## Finding the biaxial strain in the (001) plane that gives MgO (rock salt) a desired isotopically pure lattice thermal conductivity at 300 K

The question addressed here is at which biaxial strain in the (001) plane the isotopically pure lattice thermal conductivity at 300 K of MgO (rock salt) reaches 65.47 W/(m K), within 2.00 W/(m K), and it is answered by PBEsol calculations in VASP. Calculations are available only at -2.4, -1.2, 0, +1.2 and +2.4 %, so the answer can be given only in terms of these settings.

A first calculation at −1.2 % gives a value of 72.84 W/(m K). With the value too high and only one point available, it is unclear which way the setting should move, so a further run is made at +1.2 %, where the result is 52.68 W/(m K). A linear estimate from the two latest runs gives about −0.3 % for the target, and the nearest available setting, 0 %, produces 64.10 W/(m K). This falls within the tolerance around the target of 65.47 W/(m K), so the search closes after three runs.

The complete sequence of runs set out above is given in the table below, from the first calculation to the last.

```json
[
  {"strain (%)": -1.2, "lattice thermal conductivity at 300 K, single isotopes (W/(m K))": 72.84},
  {"strain (%)": 1.2, "lattice thermal conductivity at 300 K, single isotopes (W/(m K))": 52.68},
  {"strain (%)": 0, "lattice thermal conductivity at 300 K, single isotopes (W/(m K))": 64.10}
]
```